Among 12 crystals that contain sulfur, one is sought whose minimum direct gap lies within 0.090 eV of 0.534 eV. Each candidate is calculated in turn with optB88-vdW in CP2K 2026.2.

For each candidate, the formation energy is already available from previous calculations, as follows.

| candidate | formation energy (eV/atom) |
|---|---|
| CsLuCdS3 (Cmcm) | -1.632 |
| SiS2 (CdI2 type) | -0.679 |
| Hf4TeSe2S5 (Cm) | -1.631 |
| ZrHfS4 (C2/m) | -1.867 |
| MoTeS (P6_3mc) | -0.578 |
| ZnHgPb6S8 (P2/m) | -0.667 |
| WMoSe2S2 (P3m1) | -0.840 |
| Sn5Se7S3 (P3m1) | -0.339 |
| CsLaS2 (R-3m) | -2.137 |
| Ge4Te2SeS (P2/m) | -0.203 |
| TiSeS (I2_12_12_1) | -1.088 |
| SnSeS (P2_1/m) | -0.384 |

The choice is guided by earlier results for crystals that contain sulfur: in most of them, a higher formation energy is accompanied by a smaller minimum direct gap. CsLuCdS3 is calculated first, giving a minimum direct gap of 2.553 eV. The result exceeds the target. The next candidate therefore has a higher formation energy: Ge4Te2SeS (-0.203 eV/atom), which gives 0.423 eV. On a linear estimate the target corresponds to a formation energy of about -0.277 eV/atom. Among those left, Sn5Se7S3 lies closest with -0.339 eV/atom. Its result is 0.540 eV. That identifies the crystal in question, and the search stops here.